Screening crystals of space group P3m1 that contain sulfur for a target minimum direct gap

Among 11 crystals of space group P3m1 that contain sulfur, we search for one with a minimum direct gap of 1.78 eV, within 0.05 eV. Candidates are calculated one at a time with r2SCAN in GPAW. Before the calculations, each structure was relaxed with PBE. Each candidate's mean atomic mass is already available, as listed below.

| candidate | mean atomic mass (u) |
|---|---|
| Zn2SeS | 60.45 |
| Zn3Cd5SeS7 | 66.35 |
| ZnPb2Te2S | 127.84 |
| Cd6TeSe4S | 95.83 |
| Cd2SeS | 83.96 |
| ZnHgS2 | 82.52 |
| MgZnS2 | 38.45 |
| Mg2ZnTe2S | 66.88 |
| Zn3CdS4 | 54.60 |
| Mg6TeSe4S | 51.78 |
| ZnSnSeS | 73.78 |

Among crystals of space group P3m1 that contain sulfur, a higher mean atomic mass has mostly gone with a smaller minimum direct gap in earlier results. The search uses this as a guide. The search begins with Cd6TeSe4S, at 0.36 eV. The value is below the target. A candidate with a lower mean atomic mass, Mg6TeSe4S at 51.78 u, gives 2.13 eV. The last two results, joined by a straight line, point to a mean atomic mass of about 60.49 u. The nearest candidate left is Zn2SeS (60.45 u), which gives 1.95 eV. A straight line through the last two results puts the target at a mean atomic mass of about 68.64 u. Of those left, Mg2ZnTe2S comes nearest (66.88 u) and gives 1.01 eV. Linear estimation from the last two results suggests a mean atomic mass near 61.61 u. Among the remaining crystals, Zn3Cd5SeS7 with 66.35 u is closest and gives 1.10 eV. After five runs, the search ends without a match. The results so far and the rule guiding the search place the wanted mean atomic mass between 60.45 u and 66.35 u, and no untried candidate falls in that range. The closest result was that of Zn2SeS, at 1.95 eV.